The goal: among 15 sheets that contain sulfur, find a minimum direct gap of 1.700 eV. Within 0.060 eV is fine. The minimum direct gap comes from PBEsol, run in VASP, candidate by candidate.

Each candidate has a known mean nearest-neighbour distance from earlier calculations. They are listed below.

| candidate | mean nearest-neighbour distance (Å) |
|---|---|
| W3MoSeS7 | 2.41 |
| NbS2Br2 | 2.38 |
| Pb3SO6 | 1.89 |
| GeSnBi4S8 | 2.72 |
| InSb3S6 | 2.62 |
| ScInSb2S6 | 2.57 |
| Mo3Se2S4 | 2.42 |
| GeSnS4 | 2.45 |
| TaHgSeS2 | 2.33 |
| Hf4TeSe4S3 | 2.59 |
| Bi2Te2S | 3.00 |
| TiSn3S8 | 2.51 |
| TaReS4 | 2.39 |
| ZrHf2TiS8 | 2.47 |
| Al2GaIn3S6 | 2.41 |

We look at earlier results for sheets that contain sulfur. Those with a larger mean nearest-neighbour distance mostly show a smaller minimum direct gap. So we choose with that in mind. For ZrHf2TiS8, the minimum direct gap is 0.584 eV. That's our starting point. That's below the target. We go for a smaller mean nearest-neighbour distance: Pb3SO6, with 1.89 Å. Result: 2.795 eV. That's above the target. We go for a larger mean nearest-neighbour distance: TaHgSeS2, with 2.33 Å. Result: 1.667 eV. 1.667 eV for TaHgSeS2. That's close enough to 1.700 eV, and we stop after three runs.